Goal: a lattice parameter b of 13.022 Å ± 0.080 Å for Al3B5N8 (Amm2), by varying the pressure. Calculations: r2SCAN+D3(BJ), VASP. The search is restricted to the settings 0, 2, 4 and 6 GPa.

The first run, at 0 GPa, gives 13.754 Å.

So far the value is too high, and pressure usually shortens the lattice parameters. This points to 4 GPa, giving 12.562 Å.

The last two runs, joined by a straight line, point to about 2.5 GPa. At 2 GPa, the closest available, the result is 13.037 Å.

The result is close enough to 13.022 Å, so the search is complete after three runs.